Finding the pressure that gives Mg7ZnO8 (P2/m) a chosen minimum direct gap

This search uses PBE in VASP to find the pressure at which Mg7ZnO8 (P2/m) reaches a minimum direct gap of 3.68 eV within 0.01 eV. The available settings are 0, 1.5, 3 and 4.5 GPa. Any answer therefore has to be one of these values.

Our first calculation is at 0 GPa. The result is 3.61 eV. With the starting setting at one extreme and its result too low, the remaining options all lay in one direction. Following that direction, 1.5 GPa was run next and gave 3.68 eV. That is close enough to the target of 3.68 eV, and no further runs were needed. In total the search took two runs.